The goal is to find the pressure at which the mean nearest-neighbour distance of LiZnAs (half-Heusler) comes to 2.41 Å, give or take 0.01 Å. The tool for this is PBEsol+D3, run in SIESTA 5.4.2. The calculations could be run only at 0, 4, 8, 12 and 16 GPa.

The first run, at 0 GPa, gives 2.52 Å. The value stands too high at this point. Because pressure usually brings the atoms closer together, the right move is clear. The search goes to 4 GPa. There it finds 2.48 Å. Drawing a straight line through the last two results points to about 11.0 GPa. The closest setting we can use is 12 GPa. It gives 2.42 Å. That is within the tolerance, so the search ends here.